We seek the pressure at which Y2TaN3O (Immm) attains a density of 7.53 g/cm³, within 0.02 g/cm³, using r2SCAN+D3(BJ) calculations in the unnamed code. Calculations are, however, available only at 0, 5, 10 and 15 GPa, so the answer must be drawn from these settings alone.

At 0 GPa, the calculation yields 7.36 g/cm³.

Because pressure raises the density, a value that is too low indicates which side of the range to explore. The next run, at 5 GPa, yields 7.53 g/cm³. As this is within the tolerance of the target, the search is complete, having required two runs in all.